The biaxial strain in the (100) plane is sought at which W3MoSe5S3 (Cm) has a mean nearest-neighbour distance of 2.474 Å (tolerance 0.001 Å). Runs are done with GFN1-xTB in tblite 0.8.0. Calculations are restricted to the settings -1.6, -0.8, 0, +0.8 and +1.6 %.

Run 1 at 0 %: 2.465 Å.

Status: the value is too low. It is known that stretching a crystal usually moves its atoms apart. Setting +1.6 % lies on the side this indicates, and its result is 2.476 Å.

Runs at 0 % and +1.6 % lie on either side of the target. At +0.8 %, in between, the value is 2.471 Å.

Neither +0.8 % nor +1.6 % gives a result within tolerance, although the target of 2.474 Å lies between them and no setting exists in between. The better of the two is +1.6 %, at 2.476 Å. A linear estimate places the target at approximately +1.28 %.